We calculate the density of Ga6AsN5 (P31m) with PBEsol in VASP at several values of the biaxial strain in the (0001) plane, and stop when it reaches 5.86 g/cm³ within 0.02 g/cm³. We restrict the search to -1.2, 0, +1.2 and +2.4 %, since the setup allows runs at these settings only.

We start at 0 % and get 6.07 g/cm³. The current value is too high, and stretching a crystal usually lowers its density. The next run therefore uses +1.2 % and returns 5.97 g/cm³.

A straight line through the last two runs reaches the target at about +2.5 %. The nearest available setting is +2.4 %, and it gives 5.86 g/cm³. The result matches 5.86 g/cm³ within the tolerance, and the search stops after three runs.